We searched 10 crystals of three elements for a volume per atom of 15.540 Å³ (within 0.800 Å³). The volume per atom of each candidate was computed in turn with WC in SIESTA.

For guidance we list the known mean atomic mass of each candidate:

```
candidate  structure  mean atomic mass (u)
ZnSnSb2        I-42d                106.90
CuAsS2          P3m1                 50.65
Cd3Te2Se        Imm2                111.90
TaCu3Te4       P-43m                110.25
Ca2AuN          Cmcm                 72.78
Al3SbAs2        Imm2                 58.76
ZrCo6Ge6      P6/mmm                 67.74
KNbO3           C2/m                 36.00
HfTi3Si4        Pmmm                 54.30
HfIn3N4        Pm-3m                 72.37
```

In earlier results for crystals of three elements, candidates with a higher mean atomic mass mostly also had a larger volume per atom, so we let the mean atomic mass steer the search.

The first candidate is Cd3Te2Se, with a volume per atom of 32.286 Å³. To bring the result down, we pick a crystal with a lower mean atomic mass, namely CuAsS2 (50.65 u), and obtain 18.106 Å³. Drawing a straight line through the last two points, we expect the target at a mean atomic mass of roughly 39.57 u. KNbO3, at 36.00 u, is the nearest of those remaining and gives 15.703 Å³. The result falls within the tolerance, so this is the crystal the search was after.